## Search over strain along [010] under uniaxial stress for the density of Si4GeC5 (Cm)

At which strain along [010] under uniaxial stress does the density of Si4GeC5 (Cm) reach 3.489 g/cm³, within 0.005 g/cm³? Calculations with GFN1-xTB in tblite answer this. Runs are available only at -1.5, 0, +1.5 and +3 %.

At +1.5 %, the first result is 3.520 g/cm³. It is known that stretching a crystal usually lowers its density. The value so far being too high, +3 % was chosen next and gave 3.490 g/cm³. This is within the tolerance. The search ends after two runs.